Tuning the lattice parameter a of Si3GeC2 (P3m1) by pressure

The aim is the pressure that brings the lattice parameter a of Si3GeC2 (P3m1) to 3.023 Å within 0.001 Å. The calculations use rev-vdW-DF2 in VASP. Calculations are available only at 0, 0.5, 1 and 1.5 GPa.

At 0 GPa, the first calculation yields 3.031 Å.

The value so far is too high. Since pressure usually shortens the lattice parameters, the next run used 1 GPa, which gave 3.023 Å.

With 3.023 Å at 1 GPa, the target is met after two runs.